# Finding the biaxial strain in the (001) plane that gives TiAl6W (P4/mmm) its wanted maximum zone-centre phonon frequency without LO shift

This search asks at which biaxial strain in the (001) plane TiAl6W (P4/mmm) reaches a maximum zone-centre phonon frequency without LO shift of 387 cm⁻¹, within 2 cm⁻¹. VASP with PBE supplies the values. The available runs use -2.4, -1.6, -0.8 and 0 %, and nothing lies in between.

Starting at 0 %, we find 364 cm⁻¹. The search starts at the end of the available range, but the value there is too low. As a result, every remaining candidate lies on one side, and −0.8 % comes next. It yields 375 cm⁻¹.

A linear estimate gives about −1.67 %. Since −1.6 % is the nearest available setting, we run it and get 387 cm⁻¹. The search ends here, since the result matches 387 cm⁻¹ within the tolerance.